The aim is to find the share of Ta replaced by Nb at which the lattice parameter a of Ta2O5 (Pbam) reaches 5.688 Å, within 0.003 Å. This is determined by a series of PBEsol calculations in VASP. Calculations are available only at the following settings: 0, 25, 50, 75 and 100 %.

At 50 %, the initial calculation yields 5.681 Å. This is below the target, and a single run does not show in which direction to move. A second run is therefore made at 75 %, giving 5.667 Å. Since the last change led away from the target, 25 %, on the other side, is tried next and gives 5.689 Å. With this result inside the tolerance, the search is complete after three runs.